The aim here is to find the biaxial strain in the (100) plane at which WMo3Se6S2 (Cm) has a minimum direct gap of 1.289 eV, give or take 0.010 eV, using calculations with r2SCAN+D3(BJ) in VASP 6.6.1. The choice is limited, as the calculations can be carried out only at -4.5, -3, -1.5 and 0 %.

At −4.5 %, the starting point, the result is 1.200 eV. The search began at an extreme setting, and the result came out too low. That leaves settings on one side only. Trying −3 % next gives 1.289 eV. That settles it: −3 % gives 1.289 eV, close enough to 1.289 eV, after two runs.